### Finding a match for a given degree of spin polarisation near the Fermi level in crystals of four elements

This memo tracks a search over 14 crystals of four elements. Target degree of spin polarisation near the Fermi level: 31 %, within 4 %. Runs use r2SCAN in the unnamed plane-wave code, one crystal at a time. The input structures had already been relaxed using PBEsol.

Known mean atomic mass for all candidates:

| candidate | structure | mean atomic mass (u) |
|---|---|---|
| V2Pd3PtGe2 | Pm | 95.19 |
| Ca2TiCrO6 | P4/mmm | 27.60 |
| Pr2TiNiO6 | Fm-3m | 48.44 |
| Y2MnIrPb2 | P-4m2 | 139.90 |
| Co4Ni4CN | P4/mmm | 49.65 |
| Mn4Co4CS | P4/mmm | 49.96 |
| Fe4Co4CN | P4/mmm | 48.51 |
| NbMnTlCo | F-43m | 102.79 |
| EuAlGa2Pt | Imm2 | 102.69 |
| Mn4Co4CO | P4/mmm | 48.35 |
| Ba2FeHgS4 | P4/mmm | 82.42 |
| Sr2Mn2ZnBi3 | I4mm | 122.18 |
| Sr2Mn2ZnSb3 | I4mm | 89.47 |
| Pr2TiMnO6 | Fm-3m | 48.06 |

The choice follows a trend seen in earlier results. For crystals of four elements, those with a higher mean atomic mass mostly have a lower degree of spin polarisation near the Fermi level.

We start with Pr2TiMnO6. Result: 77 %. The result is above target. We move to a higher mean atomic mass and pick EuAlGa2Pt (102.69 u). Result: 31 %. This crystal fits the target 31 %. The search ends here, after two runs.